Which of 10 crystals of space group Cm has a minimum direct gap of 1.429 eV, within 0.090 eV? To find out, I calculated the minimum direct gap of the candidates one at a time with HSE03 in VASP. All structures had first been relaxed with r2SCAN, and the calculations were made on those.

The table below lists the mean atomic mass of each candidate, which was known beforehand:

| candidate | mean atomic mass (u) |
|---|---|
| YScIn2N4 | 52.44 |
| AlGa2InSb4 | 96.04 |
| ScGaIn2N4 | 50.04 |
| ScAl3N4 | 22.74 |
| In2Ge2Te4S | 101.93 |
| Mg4TeSe2S | 51.85 |
| Ge2Sb2S5 | 61.01 |
| AlGa2InP4 | 50.64 |
| AlGa2InAs4 | 72.62 |
| YSc4InN6 | 38.97 |

To choose the next candidate, I relied on earlier results for crystals of space group Cm: those with a higher mean atomic mass mostly show a smaller minimum direct gap.

I began with Ge2Sb2S5, whose minimum direct gap came out as 0.487 eV.

Since this falls short of the target, I turned to a crystal with a lower mean atomic mass, namely YSc4InN6 (38.97 u), and obtained 1.412 eV.

That result identifies the crystal I was looking for, and no further candidates were examined.